## Tuning the in-plane stress of AlGaIn2O6 (Cm) by biaxial strain in the (001) plane

Calculations with SevenNet-0 in SevenNet were used to determine at which biaxial strain in the (001) plane the in-plane stress of AlGaIn2O6 (Cm) came to -1.9 GPa, within 0.4 GPa. Runs could be performed only at -2, -1, +1 and +2 %.

Starting at +2 %, the first result was 3.1 GPa. At this stage the result was too high. It is known that more stretching needs more tensile stress, so the search moved to +1 %. There the value was 1.7 GPa. A straight line through the last two runs reached the target at about -1.6 %. The nearest available setting was -2 %, which gave -4.2 GPa. A linear estimate from the last two runs put the target at about -0.8 %, so the next run was made at the nearest available setting, -1 %. It gave -2.0 GPa. This was within the tolerance, and the search ended there.